Which of 14 crystals of three elements has a longitudinal speed of sound of 8.24 km/s, within 0.20 km/s? The longitudinal speed of sound is calculated with HSEsol in the unnamed code, one candidate at a time. The mean atomic mass of every candidate is already known and is listed below.

```
candidate     structure  mean atomic mass (u)
HfZn3Ga3           R-3m                    83
YInO3               R3c                    50
InAuSn     half-Heusler                   144
Y3MgN             Pm-3m                    61
ZrTaC2            P-3m1                    74
InNiSn     half-Heusler                    97
InCuSn     half-Heusler                    99
CuPd2Sn          P4/mmm                    99
NiPd2Sn          P4/mmm                    98
CrMoP2            P-6m2                    52
CrMoP2            P-3m1                    52
Cd3PbSe4          Pm-3m                   108
ZrNbC2            P-3m1                    52
CdPb3Se4          Pm-3m                   131
```

In crystals of three elements, as earlier results show, the longitudinal speed of sound is mostly lower where the mean atomic mass is higher. This points to which candidate to take. Our first choice is InAuSn, and its longitudinal speed of sound is 3.23 km/s. Since the value is too low, we choose Y3MgN, whose mean atomic mass is lower, at 61 u. Its result is 5.72 km/s. To bring the value up, we pick a crystal whose mean atomic mass is lower: CrMoP2 (P-6m2), at 52 u. The result is 8.39 km/s. No further crystals need to be checked, since this one is within the tolerance of the target.